Aim: find the strain along [010] under uniaxial stress at which Hf2WMoN4 (C2/m) has a density of 13.548 g/cm³ (tolerance 0.010 g/cm³). Method: PBEsol, run in VASP. Possible settings for the runs: -1.2, 0, +1.2 and +2.4 % only.

At 0 % the result is 13.470 g/cm³.

As the value is too low and stretching a crystal usually lowers its density, the search moves to -1.2 %. This gives 13.550 g/cm³.

This is close enough to 13.548 g/cm³, so the search ends here, after two runs.